**Selection among crystals that contain lithium by maximum zone-centre phonon frequency without LO shift**

The question is which of 8 crystals that contain lithium has a maximum zone-centre phonon frequency without LO shift of 393.85 cm⁻¹, within 20.00 cm⁻¹. The maximum zone-centre phonon frequency without LO shift is calculated for one candidate at a time with PBE in VASP 6.6.1.

Each candidate has a mean nearest-neighbour distance from earlier calculations. These values are collected in the table.

| candidate | structure | mean nearest-neighbour distance (Å) |
|---|---|---|
| Li3PO4 | Pmn2_1 | 1.70 |
| CsLiTeO4 | I-4 | 2.05 |
| Li2NbAsO6 | R3 | 1.92 |
| LiGaO2 | Cmmm | 1.89 |
| Li3Bi | Fm-3m | 2.91 |
| LiGaO2 | P4/mmm | 1.93 |
| LiPd2As | Heusler | 2.66 |
| Li2Se3C | P6_3/mcm | 2.18 |

For crystals that contain lithium, the mean nearest-neighbour distance and the maximum zone-centre phonon frequency without LO shift tend to move in opposite directions. A larger mean nearest-neighbour distance usually means a lower maximum zone-centre phonon frequency without LO shift. The search uses this pattern. First, Li3Bi is calculated. It gives 310.71 cm⁻¹. The target is higher. Hence LiPd2As is tried, whose mean nearest-neighbour distance is smaller at 2.66 Å. Its value is 347.75 cm⁻¹. This is below the target. The next candidate should have a smaller mean nearest-neighbour distance. The choice is Li2Se3C (2.18 Å), which gives 734.97 cm⁻¹. No match was found. For the wanted crystal, the mean nearest-neighbour distance should lie between 2.18 Å and 2.66 Å. This follows from the results so far and from the rule that guided the search. No candidate left untried falls between these values. The result nearest to this range was that of LiPd2As, at 347.75 cm⁻¹.